Which of 16 crystals that contain magnesium has a formation energy of −2.1253 eV/atom, within 0.1000 eV/atom? I worked through them one at a time with r2SCAN calculations in the unnamed code.

I collected the volume per atom of the candidates from earlier calculations in this table:

| candidate | structure | volume per atom (Å³) |
|---|---|---|
| Mg3TeSe2 | P3m1 | 28.65 |
| MgZn2O3 | P3m1 | 11.81 |
| Mg3Zn2CdSe3S3 | P31m | 23.69 |
| MgCd3O4 | Cm | 15.09 |
| MgAlInO4 | R3m | 11.13 |
| MgGaInO4 | R3m | 11.61 |
| LaMgBN | P4/nmm | 15.85 |
| Mg2ZnCdO4 | Pmm2 | 10.45 |
| MgAu2Sn2Pb | R3m | 24.74 |
| MgTiO3 | R3c | 10.19 |
| MgCdS2 | P3m1 | 24.04 |
| MgHfTlAg | F-43m | 20.43 |
| CaMg3Se4 | Cm | 28.38 |
| MgZn3Pb2Se6 | P31m | 27.96 |
| Mg3SnTe2S2 | P4/mmm | 24.27 |
| BaMgC4 | Cmmm | 19.65 |

Earlier results for crystals that contain magnesium suggest that the formation energy is mostly higher when the volume per atom is larger. That guided my choice. For Mg3Zn2CdSe3S3, my first candidate, the formation energy is −1.2289 eV/atom. This is too high, so a crystal with a smaller volume per atom is next: LaMgBN, with 15.85 Å³. It gives −0.7719 eV/atom. That result for LaMgBN goes against the trend, so the volume per atom alone doesn't decide it. I continued from this point. Since the value is too high, the next choice is MgTiO3, whose volume per atom is smaller at 10.19 Å³. The result is −3.2226 eV/atom. A linear estimate from the last two results gives a volume per atom of roughly 12.72 Å³, so I went with MgZn2O3 (11.81 Å³), the closest left, and got −2.0434 eV/atom. This is the one, and the search ends here.